The strain along [100] under uniaxial stress is sought at which the uniaxial stress of Al2In2S5O (C2) comes to 0.98 GPa, to within 0.20 GPa. Runs use PET-OMAD-S+D3(BJ) with UPET. The answer is limited to the computed settings, which are -2, -1, +1 and +2 %.

The first run, at +2 %, gives 1.91 GPa. The last result is too high. As more stretching needs more tensile stress, the next candidate is -1 %, whose run gives -1.06 GPa. Drawing a straight line through the last two runs puts the target near +1.1 %. The closest available setting is +1 %, which gives 0.93 GPa. The result lies within the tolerance, and the search stops here.

Below is a list of all runs, in the order in which they were made.

```
strain (%)  uniaxial stress (GPa)
2                            1.91
-1                          -1.06
1                            0.93
```